Using WC in SIESTA, the band gap of 12 crystals of space group Cm that contain oxygen is calculated one candidate at a time until one lies within 0.09 eV of 2.93 eV. The geometries were taken from an earlier relaxation with PBEsol.

The mean atomic mass of each candidate is already known and is listed below.

```
candidate   mean atomic mass (u)
LuGaO3                      58.5
Ba3TiAl2O8                  45.8
Sc2SiGeO7                   27.5
Al2SiGeO7                   24.2
Al3GaO6                     24.7
Ga2SiGeO7                   32.0
VMn2PO7                     27.6
HfMoO5                      50.6
AlGa3O6                     33.2
AlGaO3                      28.9
LuScGa2O6                   45.5
Al3InO6                     29.2
```

Since earlier results for crystals of space group Cm that contain oxygen mostly pair a higher mean atomic mass with a smaller band gap, the candidates are chosen accordingly.

The first candidate is HfMoO5, with a band gap of 1.51 eV. This is too low, so a crystal with a lower mean atomic mass is next: AlGa3O6, with a mean atomic mass of 33.2 u. It gives 2.56 eV. From a straight line through the two latest results, the target corresponds to a mean atomic mass of roughly 27.1 u. Among the remaining crystals, Sc2SiGeO7 (27.5 u) is closest. Its result is 4.42 eV. A linear estimate from the last two results places the target near a mean atomic mass of 32.1 u. The closest remaining candidate is Ga2SiGeO7, at 32.0 u, with 2.95 eV. The crystal matches the target value 2.93 eV within the tolerance, which ends the search.